# Finding the pressure that gives PtS (P4_2/mmc) a chosen lattice parameter a

Let me now determine at which pressure the lattice parameter a of PtS (P4_2/mmc) equals 3.30 Å to within 0.01 Å. I calculate it with PBEsol, running Quantum ESPRESSO. Keep in mind that the only settings I am able to compute are 0, 4, 8 and 16 GPa.

To start, I take 0 GPa and get 3.47 Å. The value so far is too high. Since pressure usually shortens the lattice parameters, I move to 4 GPa, which gives 3.42 Å. A straight line through the last two runs reaches the target at about 13.6 GPa. The nearest setting available is 16 GPa, which gives 3.29 Å. This is close enough to the target of 3.30 Å, and the search ends after three runs.